Matching a set ionisation energy across films with (11-20) faces

This entry searches 11 films with (11-20) faces for an ionisation energy of 5.6 eV. A deviation of 0.1 eV is accepted. Each candidate is calculated in turn with MS2 in VASP. The structures used here come from an earlier relaxation with PBE.

The band gap of every candidate is known from earlier calculations. It is listed below.

| candidate | crystal structure | film | band gap (eV) |
|---|---|---|---|
| NaAuTe(11-20) | P6_3/mmc | 9.4 Å | 2.146 |
| AlGa2As3(11-20) | P3m1 | 8.1 Å | 1.295 |
| Al5As4P(11-20) | R3m | 4.0 Å | 2.356 |
| TiSiC2(11-20) | P3m1 | 9.7 Å | 1.136 |
| NaScTeS(11-20) | R3m | 6.0 Å | 1.268 |
| Mg3Se2S(11-20) | P3m1 | 8.3 Å | 3.397 |
| GaInP2(11-20) | R3m | 8.1 Å | 1.594 |
| AlBiO3(11-20) | R3c | 10.8 Å | 2.417 |
| YScO3(11-20) | P3m1 | 7.1 Å | 3.118 |
| Na2BrCl(11-20) | R-3m | 10.4 Å | 4.412 |
| LaAuO2(11-20) | R-3m | 7.8 Å | 2.613 |

For films with (11-20) faces, the band gap and the ionisation energy tend to rise together. A larger band gap usually means a higher ionisation energy. The search uses this pattern.

The first candidate is Al5As4P(11-20). Its ionisation energy comes out as 6.0 eV.

This is above the target. The next candidate should have a smaller band gap. The choice is GaInP2(11-20) (1.594 eV), which gives 5.5 eV.

This result meets the target of 5.6 eV. The search ends with this crystal.